The question here is at which shear strain between [110] and [001] the mean nearest-neighbour distance of ZnTe (zinc blende) reaches 2.6231 Å, within 0.0006 Å. I answered it with PBEsol calculations in VASP. Only a fixed set of settings could be run, namely 0, +1.12, +2.25 and +3.38 %.

At 0 %, the first calculation yielded 2.6278 Å.

Since the first result, taken at the outermost setting, was too high, only one direction was left to explore. The next run used +1.12 % and returned 2.6234 Å. This is within the tolerance, so the search ended there after two runs.